**Mean nearest-neighbour distance of Hf2SiSnO8 (I-4m2) as a function of biaxial strain in the (100) plane, and where it meets the target**

Using PBEsol in VASP, I looked for the biaxial strain in the (100) plane that brings the mean nearest-neighbour distance of Hf2SiSnO8 (I-4m2) to 1.8478 Å, to within 0.0010 Å. I should say that runs are possible at 0, +1.5, +3 and +4.5 % and at nothing in between.

I started at 0 %, which gave 1.8387 Å. The value so far is too low. Since stretching a crystal usually moves its atoms apart, the next setting belongs on the side that corrects this, so I tried +1.5 %, which gives 1.8441 Å.

The linear estimate from the two latest runs is about +2.5 %. At +3 %, the nearest setting available, the result was 1.8507 Å. +1.5 % and +3 % are neighbouring settings, and the target of 1.8478 Å lies between their results, but neither comes within the tolerance. The closer of the two is +3 %, at 1.8507 Å. A straight line between the two results would reach 1.8478 Å at about +2.3 %.